# Control of the density of Ga2Pt (antifluorite) by the pressure

We ask at which pressure the density of Ga2Pt (antifluorite) reaches 10.400 g/cm³ within 0.020 g/cm³, and answer this with PBE calculations in GPAW 26.7.0. We compute this quantity only at 0, 2, 4 and 6 GPa.

We start at 0 GPa and obtain 10.224 g/cm³.
So far the value is too low. The known trend that pressure raises the density points toward 4 GPa, and the run there produces 10.563 g/cm³.
The straight line through the two most recent points crosses the target at roughly 2.1 GPa. Running at 2 GPa, as close as the settings allow, gives 10.404 g/cm³.
This result lies within the tolerance, and the search ends.